Question for this entry: which of the 12 crystals that contain vanadium reaches a formation energy of -0.80 eV/atom (within 0.04 eV/atom)? Each candidate gets its own PBEsol calculation in Quantum ESPRESSO 7.5.

Here is the volume per atom of each candidate, as known from earlier work:

```
candidate          volume per atom (Å³)
NbVMo (I4mm)                     15.160
TiTaVC2 (R3m)                    11.337
Na2V3TeS6 (P-62m)                18.207
TaNbV2S8 (Immm)                  18.277
VGaSe2 (R-3m)                    19.816
VAgTe2 (R-3m)                    22.984
TaVS5 (I4mm)                     30.877
V3Sb7 (Im-3m)                    21.149
VS2 (Pa-3)                       15.822
Ta3VCN3 (P3m1)                   10.257
VMnP2 (Pmn2_1)                   12.016
Ti2NbVN4 (C2/m)                   9.419
```

Among crystals that contain vanadium, a larger volume per atom has mostly gone with a higher formation energy in earlier results, so I let that guide the choice. The first candidate is VS2, and its formation energy comes out as -0.69 eV/atom. The result is above the target, so I picked NbVMo, with a smaller volume per atom of 15.160 Å³. Result: -0.07 eV/atom. I expected NbVMo to come closer, but it moved away. The volume per atom does not tell the whole story. To bring the value down I chose Ti2NbVN4, whose volume per atom of 9.419 Å³ is smaller. Its result is -1.58 eV/atom. A straight line through the last two results puts the target at a volume per atom of about 12.385 Å³. Among those left, VMnP2 comes nearest (12.016 Å³), and it gives -0.79 eV/atom. That matches -0.80 eV/atom within tolerance, so I have my crystal.